The aim was to find, among 10 crystals that contain silicon, a crystal whose elastic constant C12 equals 100 GPa to within 2 GPa. Each candidate was calculated in turn using revPBE in SIESTA 5.4.2.

Values of formation energy for each candidate, taken from earlier calculations, are listed below.

```
candidate	structure	formation energy (eV/atom)
SiC	wurtzite	-0.2225
CaSiO3	cubic perovskite	-2.6563
SnSiO3	cubic perovskite	-1.5503
ZnSiN2	P3m1	-0.4639
SiC	zinc blende	-0.2347
SiC	P6_3mc	-0.2278
SnSiO4	F-43m	-1.6234
GeSiO3	cubic perovskite	-1.5256
SiGe3	P-4m2	0.0248
SiPbO3	cubic perovskite	-1.6046
```

Among crystals that contain silicon, earlier results show that a higher formation energy generally goes with a lower elastic constant C12. This trend guided the choice of candidates.

We began with SiPbO3, for which the elastic constant C12 was calculated to be 148 GPa. Since the value was too high, ZnSiN2 was calculated next, its formation energy of −0.4639 eV/atom being higher. The result was 109 GPa. Fitting a straight line to the last two results suggests a formation energy of roughly −0.2007 eV/atom. SiC (wurtzite), at −0.2225 eV/atom, is the closest of the candidates left and gave 99 GPa. As the value lies within the tolerance, this is the crystal sought, found after three runs.